### Matching a required maximum zone-centre phonon frequency without LO shift within crystals that contain indium

The search covers 14 crystals that contain indium. Maximum zone-centre phonon frequency without LO shift is calculated successively with BEEF-vdW in VASP 6.6.1 until a value within 10.0 cm⁻¹ of 150.3 cm⁻¹ is found.

The mean nearest-neighbour distance of each candidate is known from earlier calculations:

```
candidate,structure,mean nearest-neighbour distance (Å)
In2Rh,P4/mmm,2.79
AlGaIn2S4,I-42m,2.49
In2Co,P4/mmm,2.71
Ba3InO,Pm-3m,3.00
In6As5N,P31m,2.49
GaInAs2,P3m1,2.56
Ca3InO,Pm-3m,2.67
AlGaIn2P4,P-4m2,2.45
AlGaIn2Sb4,P-4m2,2.77
AlGaIn2As4,P-4m2,2.56
Sr3InO,Pm-3m,2.85
AlGaIn2Se4,I-42m,2.64
Y3InO,Pm-3m,2.60
In2Rh,antifluorite,2.79
```

Earlier results for crystals that contain indium show that those with a larger mean nearest-neighbour distance mostly have a lower maximum zone-centre phonon frequency without LO shift. This guides the choice of candidates. The first candidate is AlGaIn2As4. Its maximum zone-centre phonon frequency without LO shift is 340.0 cm⁻¹. This is too high, so a crystal with a larger mean nearest-neighbour distance is next: Sr3InO, with 2.85 Å. It gives 215.2 cm⁻¹. A straight line through the last two results puts the target at a mean nearest-neighbour distance of about 3.00 Å. Of the candidates left, Ba3InO comes nearest, at 3.00 Å, and it gives 147.0 cm⁻¹. This crystal fits the search, which ends after three runs.